Here we ask which of 13 crystals that contain nitrogen comes within 0.090 eV of a band gap of 2.243 eV. Calculations with WC in GPAW are run for one candidate after another. For the geometry, we relied on structures that had already been relaxed with PBEsol. The following table gives the known mean atomic mass for every candidate.

| candidate | structure | mean atomic mass (u) |
|---|---|---|
| TaNbN2 | P3m1 | 75 |
| AlGaIn2N4 | Pm | 48 |
| InFePN | Pmm2 | 54 |
| Al2Ga2PN3 | Pm | 33 |
| Ga2AsN | P-4m2 | 57 |
| MgGeN2 | Pna2_1 | 31 |
| ZnGeN2 | P3m1 | 42 |
| Si3Ge2SnN8 | C2 | 33 |
| Al2In2PN3 | Pm | 45 |
| NbMoN2 | P-3m1 | 54 |
| Cs3Zr3Cu2AuN6 | C222 | 72 |
| Ge3N4 | P31c | 39 |
| Ge3N4 | I-43d | 39 |

When choosing among crystals that contain nitrogen, it helps that a higher mean atomic mass has mostly gone with a smaller band gap in earlier results for such crystals. We let this guide the search.

The first candidate is NbMoN2, and its band gap comes out at 0.000 eV.

The value lies below the target, so we turn to MgGeN2, whose mean atomic mass of 31 u is lower. It comes out at 2.789 eV.

The result is above the target. We therefore move to a higher mean atomic mass and try Ge3N4 (P31c) (39 u), which gives 2.183 eV.

That makes this crystal the one we wanted, and the search is done.